Our question is simple to state: what share of Hf replaced by Zr brings the formation energy of Hf2VRe3 (P6_3/mmc) to -0.3795 eV/atom, to within 0.0020 eV/atom? Calculations with SevenNet-l3i5 in SevenNet will tell us. Runs are available at 0, 25, 50, 75 and 100 % and at no other settings.

To begin, we try 25 %. The result is -0.4114 eV/atom. This falls short of the target. To find out which way to move, we make a second run at 75 %, which gives -0.3905 eV/atom. Since the last step helped but fell short, the next run is at 100 %, further along. It gives -0.3796 eV/atom. That is within the tolerance, and no further runs are needed.